## Using the strain along [0001] under uniaxial stress to bring the mean nearest-neighbour distance of KAgMo2C2 (P-6m2) to a wanted value

Using SIESTA and RPBE, we search for the strain along [0001] under uniaxial stress at which KAgMo2C2 (P-6m2) reaches a mean nearest-neighbour distance of 2.3423 Å within 0.0008 Å. Calculations are available only at the following settings: -1.5, -0.75, 0, +0.75 and +1.5 %.

At 0 %, the first result is 2.3450 Å. Recall that stretching a crystal usually moves its atoms apart. The value so far being too high, the next run takes −1.5 %, and the result is 2.3369 Å. Fitting a straight line to the last two results puts the target at roughly −0.50 %. Running at −0.75 %, the nearest setting, gives 2.3409 Å. Between the neighbouring settings −0.75 % and 0 % lies the target, 2.3423 Å, but neither result is within the tolerance. The search therefore ends without a match. The closest is −0.75 %, giving 2.3409 Å. Interpolating in a straight line gives about −0.49 %.